The goal is the biaxial strain in the (0001) plane that brings the mean nearest-neighbour distance of MgCO3 (R-3c) to 1.4670 Å, within 0.0006 Å. We calculate with PET-OMat-S in UPET. Runs exist only at the following settings: -1.5, -0.75, 0, +0.75 and +1.5 %.

The search begins at 0 %, which gives 1.4638 Å.

So far the result is too low. Because stretching a crystal usually moves its atoms apart, the next run uses +0.75 % and obtains 1.4671 Å. This value falls within the tolerance of the target, so the search ends here after two runs.